Which of 10 films that contain indium has a surface energy of 1.01 J/m², within 0.05 J/m²? To answer this, the surface energy of one candidate after another is calculated with PET-OMat-S+D3(BJ) in UPET 0.3.1. The mean nearest-neighbour distance of each candidate is already known from earlier calculations and is listed in the table below.

| candidate | crystal structure | film | mean nearest-neighbour distance (Å) |
|---|---|---|---|
| YSc3InN5(110) | I4mm | 6.9 Å | 2.221 |
| InCuSe2(110) | I-42d | 4.2 Å | 2.454 |
| AlGaInP3(010) | Cm | 6.0 Å | 2.374 |
| Lu2In3N5(001) | Immm | 8.3 Å | 2.291 |
| In2Ge2O7(110) | C2/m | 5.3 Å | 1.838 |
| GaInBiAs(11-20) | R3m | 4.5 Å | 2.570 |
| AlGaInSb3(010) | Imm2 | 4.4 Å | 2.674 |
| GaInN2(11-20) | R3m | 5.1 Å | 1.944 |
| Al2InSbAs2(010) | Imm2 | 4.2 Å | 2.509 |
| Al2InP3(100) | I-4m2 | 5.9 Å | 2.388 |

The search is guided by a trend seen in earlier results for films that contain indium, where a larger mean nearest-neighbour distance mostly comes with a lower surface energy.

The first candidate is GaInBiAs(11-20), and its surface energy comes out as 0.49 J/m². The value is below the target. The next candidate therefore has a smaller mean nearest-neighbour distance: Lu2In3N5(001), at 2.291 Å, gives 2.27 J/m². A straight line through the last two results puts the target at a mean nearest-neighbour distance of about 2.488 Å. Of the candidates left, Al2InSbAs2(010) (2.509 Å) comes nearest, and it gave 0.66 J/m². A straight line through the last two results puts the target at a mean nearest-neighbour distance of about 2.462 Å. Of the crystals left, InCuSe2(110) comes nearest (2.454 Å), and it gives 0.50 J/m². Against the rule of thumb, InCuSe2(110) gave a value further from the target. The mean nearest-neighbour distance alone does not decide the outcome, and the search goes on. As the result falls short of the target, we turn to a crystal with a smaller mean nearest-neighbour distance, namely AlGaInP3(010) (2.374 Å), which yields 1.02 J/m². This crystal meets the requirement, and the search is complete after five runs.